Matching a target lattice parameter c within a set of crystals of space group Ama2 that contain tellurium

In this example we have 13 crystals of space group Ama2 that contain tellurium and want to find one whose lattice parameter c is 11.9769 Å, within 0.0300 Å. The lattice parameter c is calculated for one candidate at a time, using PBEsol in VASP 6.6.1. The following table lists the candidates together with their mean atomic mass, which is already known.

| candidate | mean atomic mass (u) |
|---|---|
| MgAg2SnTe4 | 108.64 |
| CdAg2SnTe2Se2 | 107.50 |
| GaAgTe2 | 108.20 |
| CdCu2SnTe4 | 108.58 |
| MgAg2GeTe4 | 102.88 |
| AlCuTe2 | 86.43 |
| ZnCuAgSnTe4 | 108.24 |
| Al2CuAgTe4 | 91.97 |
| Cu2HgSiTe4 | 108.27 |
| ZnCu2GeTe4 | 96.94 |
| Ag2HgGeTe3Se | 118.84 |
| Cu2HgSnTe4 | 119.60 |
| CdCu2GeTe4 | 102.82 |

For crystals of space group Ama2 that contain tellurium, earlier results suggest that a higher mean atomic mass usually goes together with a larger lattice parameter c. This gives us a useful hint about which candidate to try next.

A first calculation for Ag2HgGeTe3Se gives 12.3140 Å.

To bring the value down toward the target, we pick a crystal with a lower mean atomic mass, namely MgAg2GeTe4 with 102.88 u. It yields 12.4159 Å.

The rule of thumb did not work for MgAg2GeTe4, whose result lies further from the target. The mean atomic mass is evidently not the whole story, and we keep searching. Since the result is too high, the next candidate should have a lower mean atomic mass. Al2CuAgTe4, at 91.97 u, gives 12.2439 Å.

The result is too high. Following our rule, we turn to AlCuTe2, which has a lower mean atomic mass of 86.43 u, and obtain 11.9698 Å.

With this result we have found the crystal we were after, and no further calculations are needed. In total, the search for 11.9769 Å took four runs.